### Finding the biaxial strain in the (010) plane at which TiTa2VC4 (P2/m) reaches a target volume per atom

For TiTa2VC4 (P2/m), the biaxial strain in the (010) plane is varied until the volume per atom comes to 10.00 Å³, within 0.03 Å³. The calculations use PET-OMAD-S in UPET 0.3.1. The available settings are -2, -1, 0, +1 and +2 %, and runs at any other setting are not possible.

The search begins at 0 %, which gives 10.15 Å³. The search moves to −2 %, because the value is too high and stretching a crystal usually gives it more volume. At −2 % the result is 9.89 Å³. The last two results, joined by a straight line, reach the target at about −1.2 %. At −1 %, the nearest available setting, the result is 10.02 Å³. This matches the target within tolerance. Three runs in total.

The table lists every run above in the order of execution.

| strain (%) | volume per atom (Å³) |
|---|---|
| 0 | 10.15 |
| −2 | 9.89 |
| −1 | 10.02 |